Calculations with PBEsol in the unnamed plane-wave code are used to find out at which pressure the volume per atom of Mo (bcc) equals 14.625 Å³, within 0.040 Å³. Only the following settings are available for runs: 0, 5, 10 and 15 GPa.

At 0 GPa, the starting point, the result is 15.322 Å³. The value so far is too high. Since pressure lowers the volume per atom, the next setting should be 10 GPa. The run at 10 GPa gives 14.824 Å³. Drawing a straight line through the last two results, we expect the target near 14.0 GPa. We run at 15 GPa, the closest setting available, and obtain 14.604 Å³. With 14.604 Å³ at 15 GPa, the target is met. In total we needed three runs.